The question is which of 16 crystals that contain niobium has a formation energy within 0.1000 eV/atom of -1.1636 eV/atom. Calculations with PBE in CP2K are made for one candidate after another.

Earlier calculations give the mean nearest-neighbour distance of every candidate. These values are collected in the table below.

| candidate | structure | mean nearest-neighbour distance (Å) |
|---|---|---|
| TiNbVCo9 | P4mm | 2.496 |
| ScNbO4 | P-4m2 | 2.017 |
| TiNbSi2Ge2 | F222 | 2.601 |
| HfNbCN | R3m | 2.247 |
| TiNbPb2O6 | P4/mmm | 2.164 |
| Ta2Nb3P5 | Amm2 | 2.542 |
| NbSi2 | Fddd | 2.563 |
| TaNb3C4 | C2/m | 2.227 |
| Li2TaNbN4 | C2/m | 2.143 |
| Ta2NbWO8 | P-1 | 2.007 |
| NbAl6W | P4/mmm | 2.716 |
| Na2TaNbO6 | C2 | 2.045 |
| TaNbO4 | Pmn2_1 | 1.987 |
| TaNbAl2O8 | Cm | 1.873 |
| NbMo3Si3Ge | Pm | 2.537 |
| NbGaGeC | R3m | 2.170 |

Earlier results for crystals that contain niobium point to a relation between mean nearest-neighbour distance and formation energy. A larger mean nearest-neighbour distance mostly comes with a higher formation energy. The search is guided by this relation. Ta2Nb3P5 is calculated first. The result is -1.0095 eV/atom. Since the result is too high, TiNbVCo9 is chosen next for its smaller mean nearest-neighbour distance of 2.496 Å. It yields -0.1539 eV/atom. The rule of thumb fails for TiNbVCo9, whose result moved away from the target. The mean nearest-neighbour distance does not determine everything. Since the result is too high, HfNbCN is chosen next for its smaller mean nearest-neighbour distance of 2.247 Å. It yields -1.2018 eV/atom. This value is within the tolerance. The search thus ends after three runs with this crystal.